# Tuning the density of Ga5As3N2 (Imm2) by pressure

We search for the pressure at which the density of Ga5As3N2 (Imm2) reaches 5.99 g/cm³ within 0.03 g/cm³, computing each run with LDA in SIESTA. We restrict the calculations to the settings 0, 3, 6 and 12 GPa, since the setup admits no others.

We begin with a run at 0 GPa. It gives 5.80 g/cm³. The current value is too low. Since pressure raises the density, the search moves to 6 GPa, which gives 6.16 g/cm³.

A linear estimate from the last two runs places the target near 3.2 GPa. We run at 3 GPa, the closest setting available, and obtain 5.99 g/cm³. This is close enough to the target of 5.99 g/cm³, and the protocol ends after three runs.

Below we list the runs described so far, one row per run, in order of execution.

\begin{tabular}{lr}
\hline
pressure (GPa) & density (g/cm³) \\
\hline
0 & 5.80 \\
6 & 6.16 \\
3 & 5.99 \\
\hline
\end{tabular}